Ti2N (I4_1/amd): finding the biaxial strain in the (001) plane for a given volume per atom

Which biaxial strain in the (001) plane gives Ti2N (I4_1/amd) a volume per atom of 12.611 Å³, within 0.020 Å³? Runs with PET-MAD-S 1.6 in UPET settle this. Restrict the search to -0.75, 0, +0.75 and +1.5 %, since these are the only settings at which runs can be carried out.

The first run, at 0 %, gives 12.562 Å³.

At present the value is too low. It is known that stretching a crystal usually gives it more volume, so the search moves to +1.5 %. This gives 12.810 Å³.

The results at 0 % and +1.5 % bracket the target. At +0.75 %, between them, we obtain 12.686 Å³.

The target of 12.611 Å³ falls between the results for 0 % and +0.75 %, which are adjacent settings, yet neither result is within the tolerance. We therefore report the closest, 0 %, at 12.562 Å³. Linear interpolation between the two places the target at roughly +0.30 %.